The isotopically pure lattice thermal conductivity at 300 K of crystals with the rock-salt structure and the choice of a crystal

Which of 10 crystals with the rock-salt structure reaches an isotopically pure lattice thermal conductivity at 300 K of 14.1 W/(m K), within 0.6 W/(m K), is settled by calculation. With PET-OMat-S in UPET 0.3.1, the candidates are treated one at a time. Before any calculation, we have the mean atomic mass of each candidate, as listed below.

| candidate | mean atomic mass (u) |
|---|---|
| NaF | 21.0 |
| CaO | 28.0 |
| SrS | 59.8 |
| CaS | 36.1 |
| BaTe | 132.5 |
| BaS | 84.7 |
| SrTe | 107.6 |
| SrSe | 83.3 |
| CaTe | 83.8 |
| CaSe | 59.5 |

Within crystals with the rock-salt structure, earlier results show a higher mean atomic mass mostly paired with a lower isotopically pure lattice thermal conductivity at 300 K, and this is what guides the choice here. We begin with CaO and obtain 21.5 W/(m K). The result lies above the target. We therefore turn to a crystal with a higher mean atomic mass, namely SrS (59.8 u), and obtain 11.0 W/(m K). By a linear estimate the target should lie at a mean atomic mass of about 50.4 u. No remaining candidate is closer than CaSe, at 59.5 u, and its result is 14.1 W/(m K). This is the crystal we sought: CaSe, with 14.1 W/(m K), found after three runs.